The number of layers is varied until the minimum direct gap of InS (P6_3/mmc) lies within 0.040 eV of 1.514 eV. The minimum direct gap is obtained with PBE+D3(BJ) in VASP 6.6.1. Only the settings 1, 2, 3 and 4 layers are available for calculation.

A first calculation at 3 layers gives 1.260 eV. The value lies too low. To find which way to go, the next run is at 2 layers, and it gives 1.495 eV. The deviation from 1.514 eV is within the tolerance. In total, the search took two runs.